### Magnetocrystalline anisotropy per volume of MnFe2Co (P4/mmm) as a function of strain along [001] under uniaxial stress

Task: find the strain along [001] under uniaxial stress that brings the magnetocrystalline anisotropy per volume of MnFe2Co (P4/mmm) to 0.41 MJ/m³ (tolerance 0.02 MJ/m³). Method: PBEsol, program: GPAW. Admissible settings: -0.75, 0, +0.75 and +1.5 %. No intermediate values can be computed.

A first calculation at 0 % returns 0.09 MJ/m³. Too low, direction unknown. Second run at −0.75 %: -0.04 MJ/m³. Fitting a straight line to the last two runs gives roughly +1.85 %. The closest setting is +1.5 %, where the value is 0.42 MJ/m³. The tolerance is met, so no further run is needed.